I am looking for a crystal among 9 crystals of space group R-3m whose transverse speed of sound is 3.12 km/s, give or take 0.10 km/s. Each candidate is calculated separately with PBEsol in VASP 6.6.1. From earlier calculations I already have the volume per atom of every candidate. They are listed here.

| candidate | volume per atom (Å³) |
|---|---|
| YTlSe2 | 27.8 |
| Ti2CO | 9.8 |
| RbLaSe2 | 33.0 |
| Zn2Al3GaO8 | 9.7 |
| CdSnS2 | 21.8 |
| Sc2ZrB6 | 9.9 |
| Hf2Al3Rh | 16.4 |
| BaMgC2O6 | 12.0 |
| Li3Ga2 | 14.6 |

Earlier results for crystals of space group R-3m show that those with a larger volume per atom mostly have a lower transverse speed of sound. This relation guides the choice among the candidates.

For Sc2ZrB6, the first candidate, I get 6.94 km/s.

That is too high, so the next candidate should have a larger volume per atom. I chose YTlSe2, whose volume per atom is 27.8 Å³. It gives 1.97 km/s.

The straight line through the last two results meets the target near a volume per atom of 23.7 Å³, so I ran CdSnS2, whose volume per atom of 21.8 Å³ is the closest left. It gives 2.23 km/s.

Below the target, so next comes Hf2Al3Rh, whose volume per atom is smaller at 16.4 Å³. It gives 3.16 km/s.

That matches the target of 3.12 km/s, and the search ends after four runs.